The task was to find the biaxial strain in the (0001) plane that brought the strain normal to the plane of C (P6_3/mmc) to 0.023 %, within 0.004 %. Each run was a PBE calculation done in VASP 6.6.1. We restricted ourselves to -2, -1, +1 and +2 %, because no calculations could be carried out at any other setting.

At −2 %, the first calculation gave 0.056 %.

At this point the value was too high. We knew that a crystal that is stretched in a plane usually gets thinner across it, so we chose −1 % as the next setting, on the side that this pointed to. It gave 0.025 %.

That was close enough, and the search ended here.